**On the strain along [110] under uniaxial stress required for a given density of TiRu (CsCl type)**

The aim was a density of 8.432 g/cm³ for TiRu (CsCl type), to within 0.008 g/cm³, by adjusting the strain along [110] under uniaxial stress. The calculations used PBE in VASP. It should be said that the calculations are restricted to -2.4, -1.2, 0, +1.2 and +2.4 %.

At 0 %, the calculation gives 8.467 g/cm³. At this point the result is too high. It is known that stretching a crystal usually lowers its density, so the search moves to +2.4 %. This gives 8.384 g/cm³. Linearly, the target would be reached at about +1.0 %. The nearest setting available is +1.2 %, and it yields 8.427 g/cm³. The result is within the tolerance, which ends the search after three runs.

Below is a summary of every run mentioned above, listed in the order in which it was made.

| strain (%) | density (g/cm³) |
|---|---|
| 0 | 8.467 |
| 2.4 | 8.384 |
| 1.2 | 8.427 |